Here we're looking for the strain along [001] under uniaxial stress that gives B2PN (Cm) a volume per atom of 9.43 Å³, within 0.01 Å³. The calculations are done with PBE+D3(BJ) in VASP. The runs are limited to -2.4, -1.2, 0, +1.2 and +2.4 %, with nothing in between.

At 0 %, the result is 9.56 Å³. We know that stretching a crystal usually gives it more volume. With the current value too high, the sensible next step is -1.2 %, and that gives 9.50 Å³. A linear estimate based on the last two runs says about -2.6 %. The nearest setting we have is -2.4 %, giving 9.43 Å³. This result meets the target within the tolerance, and with three runs made, we're finished.